Target minimum direct gap of Al2Ga6Te3Se3S2 (Pm): scan over pressure

We searched for the pressure that brought the minimum direct gap of Al2Ga6Te3Se3S2 (Pm) to 0.546 eV, within 0.010 eV, using PBEsol+D3(BJ) calculations in VASP 6.6.1. Structural relaxation had been carried out earlier with r2SCAN+D3(BJ), and the relaxed structures were used as given. Calculations were possible only at 0, 1.5, 3, 4.5 and 6 GPa, so the search was restricted to these settings.

We started at 0 GPa, which gave 0.826 eV. The opening run sat at one end of the range of settings, and its result was too high. That left settings on one side only, and the run at 3 GPa that followed gave 0.680 eV. A linear estimate from the last two runs put the target at about 5.8 GPa, so we ran at 6 GPa, the closest setting available. It gave 0.551 eV. This was close enough to the target, and we stopped the search at that point.